Among 10 crystals of space group P-6m2 that contain nitrogen, the target is a density of 11.2 g/cm³ to within 0.2 g/cm³. Calculations use PBEsol in the unnamed plane-wave code and treat one candidate at a time.

Known values of mean atomic mass for all candidates:

| candidate | mean atomic mass (u) |
|---|---|
| Ta3V2N5 | 71.5 |
| YAlN2 | 36.0 |
| Zr2Ta3NbN6 | 75.2 |
| TiW3N4 | 81.9 |
| TaVN2 | 65.0 |
| Hf2Ta3NbN6 | 89.7 |
| Nb3VN4 | 48.2 |
| W2MoN3 | 84.3 |
| Nb5MoN6 | 53.7 |
| Ti2Ta3NbN6 | 68.0 |

For crystals of space group P-6m2 that contain nitrogen, earlier results indicate that the density is mostly higher where the mean atomic mass is higher. The choice of candidates follows this trend.

1. First, Nb5MoN6 is calculated. Its density is 8.6 g/cm³.
2. The result falls short of the target. Moving to a higher mean atomic mass, we take TaVN2 (65.0 u), which gives 11.3 g/cm³.

This crystal meets the target of 11.2 g/cm³, and the search stops here.